# Selecting crystals that contain rubidium by band gap

Calculations with PBE in VASP, done one candidate at a time, are used to find which of 11 crystals that contain rubidium has a band gap of 2.99 eV within 0.10 eV. The table lists the formation energy for each candidate, known from earlier calculations.

```
candidate     structure  formation energy (eV/atom)
Rb5Ca2As3        I4/mmm                      -0.545
Rb2SrPbBr6       P2_1/c                      -1.736
CsRbSb4S8            P1                      -0.523
Rb4AgCl5           Immm                      -1.631
Rb2WI6            Fm-3m                      -0.782
Rb3As5O9           P31m                      -1.448
RbPH2O4           I-42d                      -1.851
CsRbCa2Y2Te6       C2/m                      -1.328
RbScRu2O6        P4/mmm                      -1.444
Cs5RbI6            P2/m                      -1.621
RbNiCl3        P6_3/mmc                      -1.216
```

Earlier results for crystals that contain rubidium show that those with a higher formation energy mostly have a smaller band gap. This guides the choice among the candidates. The search opens with RbPH2O4, whose band gap comes out as 5.38 eV. Since the result exceeds the target, RbNiCl3 follows, its formation energy being higher at -1.216 eV/atom. The result is 1.13 eV. Linear estimate: a formation energy near -1.494 eV/atom. The closest remaining candidate is Rb3As5O9, at -1.448 eV/atom, with a result of 3.05 eV. After three runs, Rb3As5O9 is found to meet the target with a result of 3.05 eV.